Finding the strain along [100] under uniaxial stress that gives Sr2TaAlO6 (P4/mmm) a chosen volume per atom

The question was at which strain along [100] under uniaxial stress the volume per atom of Sr2TaAlO6 (P4/mmm) reached 12.012 Å³, within 0.006 Å³. We answered it with PET-MAD-S 1.6 calculations in UPET. The answer had to come from runs at -1, -0.5, 0, +0.5 and +1 %. Those were the only settings allowed.

First we tried 0 %. That gave 11.983 Å³.

We had a value that was too low. The physics was clear: stretching a crystal usually gives it more volume. So +1 % came next. Its result was 12.048 Å³.

Fitting a straight line to the last two points gave about +0.45 %. At +0.5 %, the nearest available setting, the value was 12.015 Å³.

This lay within the tolerance of the target, so we stopped.